The objective is a volume per atom of 20.509 Å³ for Ga6AsP5 (P-4m2), to within 0.010 Å³, by adjusting the strain along [100] under uniaxial stress. Each run is a PET-MAD-S 1.6 calculation in UPET. Only the following settings can be evaluated: -1, -0.5, 0, +0.5 and +1 %.

The first run, at 0 %, gives 20.623 Å³. At this stage the result is too high. It is known that stretching a crystal usually gives it more volume. The search therefore moves to −1 %, where the value is 20.506 Å³. The result is close enough to the target, and the search stops after two runs. By interpolation between the runs, a value of exactly 20.509 Å³ corresponds to about −0.974 %.